This search looks for the share of Cs replaced by K at which CsAgF3 (I4/mcm) has a lattice parameter a of 6.11 Å, within 0.01 Å. Each run uses PBEsol in Quantum ESPRESSO 7.5. Runs are available only at 0, 25, 50, 75 and 100 %.

Run one is at 50 % and gives 6.19 Å.

This is above the target. A second run at 0 % is needed to see the trend. It gives 6.30 Å.

From a straight line through the last two runs, the target lies at about 86 %. At 75 %, the nearest setting, the result is 6.14 Å.

A linear estimate from the last two runs puts the target near 89 %. The closest setting is 100 %, which gives 6.11 Å.

This value lies close enough to the target of 6.11 Å. The search is complete.